This search looked among 12 crystals that contain hydrogen for one with an effective hole mass of 1.4 mₑ, within 0.1 mₑ, calculating one candidate after another with r2SCAN in the unnamed code. Each candidate's band gap, known from previous calculations, is shown in the table below.

```
candidate      structure  band gap (eV)
SnH5CI3N2           Amm2            1.0
NaCuH2O2              C2            2.3
LiH2N                I-4            3.9
Cs3RbH4            Pm-3m            2.2
RbH            rock salt            3.3
NaLiH4N2            Fdd2            2.7
Ag2HCl              R-3m            0.7
MoGeH2O6             R-3            1.8
SnAs2H5CI3          Amm2            1.0
Ba3SrH6Se12N2        P-6            0.3
PbP2H5CI3           Amm2            1.1
LiV2HO6               R3            2.4
```

For crystals that contain hydrogen, a larger band gap had mostly gone with a larger effective hole mass in earlier results, and this was used to decide which candidate to try.

The search began with Cs3RbH4, which gave 0.7 mₑ. Since the value fell short of the target, NaLiH4N2, with its larger band gap of 2.7 eV, was taken next, giving 1.4 mₑ. That result was within the tolerance, and the search among the crystals ended with this one.